# Ge2N2O (Cmc2_1): reaching a target gap between filled and empty levels by varying the share of N replaced by P

The gap between filled and empty levels of Ge2N2O (Cmc2_1) depends on the share of N replaced by P. Which share of N replaced by P gives 3.02 eV, within 0.02 eV? TPSS calculations in VASP 6.6.1 are used to find out. The crystal structures come from an earlier relaxation with HSE06. Runs are available only at 0, 4.17, 6.25 and 12.5 %.

The first run is at 12.5 %. It gives 2.63 eV. The first run used the setting at the end of the range, and its value was too low. Only settings on one side remain. The next run uses 6.25 % and gives 2.82 eV. The last step moved toward the target but stopped short. A run further on, at 4.17 %, gives 2.85 eV.

That step was too small. The next run goes further, to 0 %. It gives 3.03 eV. That is close enough to 3.02 eV. Search done after four runs. Interpolating between the runs gives about 0.23 % for exactly 3.02 eV.